For InBr (Cmcm), the biaxial strain in the (010) plane is varied until the band gap lies within 0.01 eV of 0.61 eV. The band gap at each setting is calculated with LDA in FLEUR. Crystal structures were taken from earlier PBEsol relaxations. Runs are available only at -4.5, -3, -1.5 and 0 %.

We begin at −4.5 % and obtain 0.33 eV.
With the first run at an end of the range and its result too low, the remaining candidates lie on one side. −3 % is run next and gives 0.40 eV.
The change was in the right direction but too small. Going further, to 0 %, gives 0.61 eV.
The search is complete after three runs, since this value is within the tolerance.